At which number of layers does the electron affinity of WMoS4 (C2/m) reach 4.24 eV, within 0.01 eV? Calculations with PBE in CP2K are used to answer this. Relaxation of the crystal structures had been carried out with PBE+D3(BJ) before the present calculations. Calculations are available at 1, 2, 3 and 4 layers and at no other settings.

At 2 layers, the starting point, the result is 4.11 eV. This is too low. Since a single run does not show in which direction to move, a second run is made at 1 layer. It gives 4.01 eV. The last step went the wrong way, so the next run is placed on the other side, at 3 layers. It gives 4.21 eV. The change was right in direction but too small. A run at 4 layers, further along, yields 4.24 eV. The search ends here. At 4 layers the value is 4.24 eV, close enough to 4.24 eV, and four runs were made in all.